Using PBEsol in SIESTA, we search for the thickness of a film with (11-20) faces that gives Al3Cu (R-3m) a work function of 4.25 eV, within 0.02 eV. The calculations used crystal structures that had been relaxed beforehand with PBE. At settings other than 4.3, 5.7, 7.1 and 8.5 Å, no runs could be done.

The search begins at 5.7 Å, and the result there is 4.03 eV. This lies below the target. To find out which way to go, a second run is made at 7.1 Å, and it gives 3.96 eV.

The direction was wrong. A run on the other side, at 4.3 Å, gives 4.25 eV. The result lies close enough to 4.25 eV to count as a match, and the search stopped here.

For reference, the runs above are listed in the table below in the order they were performed.

\begin{tabular}{lr}
\hline
thickness (Å) & work function (eV) \\
\hline
5.7 & 4.03 \\
7.1 & 3.96 \\
4.3 & 4.25 \\
\hline
\end{tabular}